This workflow looks for the pressure that brings the lattice parameter c of Ba3MgNb2O9 (P-3m1) to 7.1884 Å, allowing a deviation of 0.0080 Å, and answers the question with PET-OMat-S calculations in UPET. Runs are possible only at the following settings: 0, 2.5, 5, 7.5 and 10 GPa.

A first calculation at 10 GPa yields 7.0314 Å.

The value obtained so far is too low. Because pressure usually shortens the lattice parameters, the search moves to 5 GPa, which gives 7.1050 Å.

A straight line through the last two runs reaches the target at about −0.7 GPa. The nearest available setting is 0 GPa, which gives 7.1911 Å.

This meets the target within the allowed tolerance, and the search ends with three runs in total.

Each run mentioned above appears in the table below, listed in the order of execution.

```
pressure (GPa),c (Å)
10,7.0314
5,7.1050
0,7.1911
```